Which strain along [1-100] under uniaxial stress gives Ti2Si3C5 (P3m1) a volume per atom of 11.602 Å³, to within 0.008 Å³? PBE runs in ABINIT settle this. Only the settings 0, +0.8, +1.6 and +2.4 % are available for runs.

Starting at 0 %, the result is 11.553 Å³.

So far the value is too low, and stretching a crystal usually gives it more volume. Hence the next run uses +0.8 %. Result: 11.604 Å³.

This lies within the tolerance of the target, so no further run is needed. Total: two runs.

For exactly 11.602 Å³, interpolation between runs gives about +0.769 %.